This entry records a search for the number of layers that brings the minimum direct gap of MoSe2 (P6_3/mmc) to 1.56 eV, with a tolerance of 0.01 eV. Each run uses PBE+D3(BJ) in VASP. Runs can be carried out at 1, 2, 3 and 5 layers, and nowhere in between.

Starting at 2 layers, the result is 1.52 eV. This is too low, and a single run does not show which way to move, so a second run is made at 3 layers. It gives 1.50 eV.

The last step went the wrong way, so the next run is at 1 layer, on the other side. It gives 1.56 eV. This meets the target within the tolerance, so the search is complete after three runs.